The task is to find the biaxial strain in the (001) plane at which BaFe2S4 (I4/m) has a density of 3.804 g/cm³. A deviation of 0.008 g/cm³ is allowed. Each run is a calculation with r2SCAN, done in VASP. Only the following settings can be computed: 0, +0.8, +1.6 and +2.4 %.

The first setting is 0 %. The value there is 3.915 g/cm³.

We have a value that is too high. It is known that stretching a crystal usually lowers its density. This points to +1.6 % as the next setting. That run gives 3.806 g/cm³.

The run at +1.6 % gives 3.806 g/cm³, within the tolerance. The answer is +1.6 %, found after two runs.